### Screening of crystals that contain tellurium for volume per atom

The search seeks, among 12 crystals that contain tellurium, one with a volume per atom of 23.40 Å³ to within 0.60 Å³, calculating each candidate in turn with PBE in CP2K.

The mean atomic mass of each candidate is already known:

```
candidate       structure  mean atomic mass (u)
CuSnTeSe              R3m                    97
Cd6Te3Se2S             C2                   104
ZnCdTeSe              R3m                    96
ZnHg2Te3             Imm2                   142
PdPtTe2Se2             Pm                   119
BaTiTe2H2            Pmm2                    74
HgPbTe2              R-3m                   166
TiOsTe       half-Heusler                   122
Sn2TeSe            P4/mmm                   111
Sc2Sb2Te5Se            Pm                   105
CrTe            rock salt                    90
GeBi2Te4            I-4m2                   143
```

Earlier results for crystals that contain tellurium show that those with a higher mean atomic mass mostly have a larger volume per atom, which guides the choice of candidates.

1. The first candidate, CuSnTeSe, gives a volume per atom of 24.11 Å³.
2. Too high, so the search turns to a lower mean atomic mass, choosing ZnCdTeSe (96 u), which gives 29.79 Å³.
3. The result for ZnCdTeSe moved away from the target, against the rule of thumb, so mean atomic mass is not the only factor. To lower the result, BaTiTe2H2, with a lower mean atomic mass of 74 u, is calculated next: 20.54 Å³.
4. A straight line through the last two results puts the target at a mean atomic mass of about 81 u. Of those left, CrTe comes nearest (90 u) and gives 23.41 Å³.

This crystal meets the criterion, and the search concludes after four runs.